Among crystals of three elements, a crystal with the wanted minimum optical phonon frequency

We search 12 crystals of three elements for a minimum optical phonon frequency of 178.1 cm⁻¹, within 5.0 cm⁻¹, and calculate the minimum optical phonon frequency for one candidate at a time with LDA in the unnamed plane-wave code.

The table below lists the bulk modulus for each candidate, taken from earlier calculations.

| candidate | structure | bulk modulus (GPa) |
|---|---|---|
| Al3BAs4 | P-43m | 86.8 |
| AlInO3 | R3c | 194.0 |
| ScInN2 | P3m1 | 87.7 |
| NaSbO3 | cubic perovskite | 169.7 |
| AlRu2Mo | Heusler | 278.8 |
| Na2MgHg | P6_3/mmc | 25.6 |
| FeRuSe4 | P2/m | 151.7 |
| AlOs2Mo | Heusler | 310.9 |
| LiNiCu2 | P4/mmm | 142.5 |
| GaInN2 | P3m1 | 166.7 |
| Ta2Nb4C3 | C2/m | 255.8 |
| In4SeS5 | C2 | 82.7 |

Earlier results show a trend for crystals of three elements. When their bulk modulus is higher, their minimum optical phonon frequency is mostly higher as well, so I let this guide the choice.

The first candidate is FeRuSe4, and its minimum optical phonon frequency is 138.4 cm⁻¹. With the result below the target, we turn to a higher bulk modulus. The candidate AlInO3 has a bulk modulus of 194.0 GPa and gives 149.4 cm⁻¹. The last two results suggest, by a straight line, a bulk modulus of about 304.4 GPa for the target. Among the candidates left, AlOs2Mo (310.9 GPa) is nearest, and its result is 181.1 cm⁻¹. The search stops here, after three runs, because this crystal meets the target closely enough.